Among 13 crystals of space group P-3m1, one is sought whose Debye temperature equals 359 K to within 20 K. Calculations with PET-OMAD-S in UPET are made for a single candidate at a time. The search is guided by the mean atomic mass, which is already known for all candidates:

```json
[
  {"candidate": "Y3Mg2In", "mean atomic mass (u)": 72},
  {"candidate": "Sc5InN6", "mean atomic mass (u)": 35},
  {"candidate": "Y3ZnTl2", "mean atomic mass (u)": 123},
  {"candidate": "Ta4V6SiGe", "mean atomic mass (u)": 94},
  {"candidate": "Al3Cu", "mean atomic mass (u)": 36},
  {"candidate": "Si3Ge", "mean atomic mass (u)": 39},
  {"candidate": "Sn3Te2S", "mean atomic mass (u)": 107},
  {"candidate": "TaNbN2", "mean atomic mass (u)": 75},
  {"candidate": "Al3NiRu2", "mean atomic mass (u)": 57},
  {"candidate": "LiMg2Ag3", "mean atomic mass (u)": 63},
  {"candidate": "Ge2Pb", "mean atomic mass (u)": 117},
  {"candidate": "Lu2MgC2", "mean atomic mass (u)": 80},
  {"candidate": "LuMg3Sc2", "mean atomic mass (u)": 56}
]
```

Previous results show a tendency, within crystals of space group P-3m1, for a higher mean atomic mass to go with a lower Debye temperature. This informs the order in which candidates are examined.

Y3ZnTl2 is taken first, and its Debye temperature is 192 K. This is too low, so a crystal with a lower mean atomic mass comes next: Ta4V6SiGe, whose mean atomic mass is 94 u. It gives 367 K. This crystal is therefore the one being looked for.